# Searching crystals of space group P4mm for a target Young's modulus

Target: a Young's modulus of 135 GPa, within 7 GPa. Candidates: 12 crystals of space group P4mm. I calculate them one by one with MACE-MPA-0, in MACE 0.3.16.

I start from the volumes per atom calculated earlier for each candidate.

| candidate | volume per atom (Å³) |
|---|---|
| VWSi2Ge2 | 14.0 |
| Mn2AlGaGe2 | 14.9 |
| TaAl3Rh2 | 14.6 |
| TiNbCr2N2 | 10.9 |
| NiPd2PtSi4 | 13.7 |
| MnCdCoSi | 13.7 |
| Co3Ni3Ru2 | 11.7 |
| Mn2FeNi4Pt | 12.1 |
| FeCo2Ni2Pt3 | 13.0 |
| MnFeCoPt | 13.2 |
| Ti2CuPt | 15.1 |
| ZrTaNbRu3 | 16.7 |

Among crystals of space group P4mm, a larger volume per atom has mostly gone with a lower Young's modulus in earlier results. This guides my choice. First candidate: Mn2FeNi4Pt. Result: 217 GPa. The result is above the target, so the next pick has a larger volume per atom. That is VWSi2Ge2, with 14.0 Å³, and it gives 298 GPa. The rule of thumb fails for VWSi2Ge2: its result moved away from the target. The volume per atom alone is not enough. I continue. To bring the result down, the next candidate is ZrTaNbRu3, whose volume per atom of 16.7 Å³ is larger. It gives 134 GPa. That matches 135 GPa, so the search ends here.